At which biaxial strain in the (0001) plane does the density of Se (P3_121) reach 5.207 g/cm³, within 0.020 g/cm³? This was determined by PBE+D3(BJ) calculations in VASP 6.6.1. The available settings are limited to -2, -1, 0, +1 and +2 %.

A first calculation at 0 % gives a value of 5.368 g/cm³. The result up to this point is too high. Given that stretching a crystal usually lowers its density, the setting +1 % is taken next, and it gives 5.289 g/cm³. Fitting a straight line to the two most recent points suggests about +2.0 %. The closest setting that can be used is +2 %, where the result is 5.214 g/cm³. This result is close enough to the target, within the stated tolerance, and the search ends at this point.